Calculations with PBEsol in VASP are used to find, among 10 crystals of three elements, a crystal whose c-axis Drude plasma energy equals 3.04 eV to within 0.20 eV. Only one candidate is calculated at a time. The Fermi velocity of each candidate, known from earlier calculations, is listed in the following table.

```
candidate  structure  mean Fermi velocity (×10⁵ m/s)
NiRhRu          I4mm                            3.46
WMoN2          P-6m2                            6.40
TiCuW2           R3m                            2.87
NiRh2Ru         P3m1                            3.09
HfVN2            R3m                            2.61
NbPtMo2       P4/mmm                            5.19
AlCuIr2         P3m1                            2.84
TiTaN           P3m1                            3.76
NiIr2Ru         P3m1                            3.57
TaAl2W        P4/mmm                            4.81
```

Earlier results for crystals of three elements show that those with a higher Fermi velocity mostly have a higher c-axis Drude plasma energy. This was used to guide the choice of candidates. A first calculation is performed for TiTaN and yields a c-axis Drude plasma energy of 3.57 eV. This result is too high, so a crystal with a lower Fermi velocity is taken next: NiRhRu, with a Fermi velocity of 3.46 ×10⁵ m/s. It gives 5.86 eV. The result for NiRhRu departs from the target despite the rule of thumb. Since the Fermi velocity is evidently not all that matters, the search is continued with the remaining candidates. A crystal with a lower Fermi velocity is required because the result lies above the target. HfVN2, with a Fermi velocity of 2.61 ×10⁵ m/s, is calculated next and gives 2.95 eV. For HfVN2, the calculated 2.95 eV meets the target of 3.04 eV, so no further candidates are calculated.